The pressure that gives Na2NbNO6 (R32) a chosen volume per atom

For Na2NbNO6 (R32), the aim is to locate the pressure at which the volume per atom equals 13.7 Å³ within 0.2 Å³. The runs below were done with SevenNet-l3i5 in SevenNet 0.13.0. For this question the available runs cover 0, 2.5, 5, 7.5 and 10 GPa only.

The opening run is made at 10 GPa and comes out at 11.8 Å³.

So far the result is too low. It is known that pressure lowers the volume per atom, so 5 GPa is the natural next step, and it gives 12.9 Å³.

Taking a straight line through the previous two runs, the target falls at about 1.4 GPa, and the closest setting that can be used, 2.5 GPa, produces 13.8 Å³.

The result lies within the allowed deviation from the target, so the search ends after three runs.

The table that follows lists each of these runs in turn, in the order they were made.

```
pressure (GPa)  volume per atom (Å³)
10                              11.8
5                               12.9
2.5                             13.8
```